The volume per atom of W3MoO12 (P4/mmm) should reach 13.33 Å³ within 0.04 Å³. The biaxial strain in the (110) plane is varied to find the point. Method: r2SCAN, program: VASP. The choice is limited to -2.4, -1.2, 0, +1.2 and +2.4 %. Runs at other settings are not possible.

First setting 0 %. The value comes out as 13.77 Å³.

The value so far is too high. It is known that stretching a crystal usually gives it more volume. So the next setting is -2.4 %. It gives 13.36 Å³.

The value is within the tolerance. The target was 13.33 Å³. Runs made: two runs.